At which pressure does the density of Y2GaInSe6 (P-6m2) reach 5.101 g/cm³, within 0.020 g/cm³? We answer this with calculations using PET-OMat-S in UPET. The runs are limited to 0, 2, 4 and 6 GPa.

A first run at 0 GPa gives 4.922 g/cm³.

Our value is too low. It is known that pressure raises the density. This points to 2 GPa as the next setting. With 2 GPa, the value is 5.100 g/cm³. This value is close enough to the target. No further runs are needed.